# Volume per atom of Pt3SnSe8 (C2/m) as a function of biaxial strain in the (100) plane

Target: a volume per atom of 21.146 Å³ (within 0.010 Å³) for Pt3SnSe8 (C2/m). The biaxial strain in the (100) plane is varied and each setting is calculated with PBE+D3(BJ) in VASP 6.6.1. The entries for this crystal cover -1, 0, +1 and +2 % and no other settings.

First run: 0 %, giving 21.070 Å³.

The value so far is too low. Since stretching a crystal usually gives it more volume, the next run uses +1 %, which gives 21.149 Å³.

The result lies within the tolerance, and the search stops here.

Exactly 21.146 Å³ would lie at about +0.96 %, interpolated between the runs.